## Finding the biaxial strain in the (001) plane at which HfSn3O8 (P2/m) has a desired minimum direct gap

To establish the biaxial strain in the (001) plane at which the minimum direct gap of HfSn3O8 (P2/m) equaled 4.0 eV to within 0.1 eV, a series of GLLB-SC calculations was run in GPAW. All calculations used structures previously relaxed with PBEsol. Only the settings -1.2, 0, +1.2 and +2.4 % were available for the calculations.

The search began at 0 %, which gave 3.8 eV.

With the value below the target and only one run available, the direction was unknown. A second run at +2.4 % gave 3.6 eV.

Reversing the direction of the last step, a run at −1.2 % gave 4.0 eV.

This met the target of 4.0 eV within the tolerance, completing the search after three runs.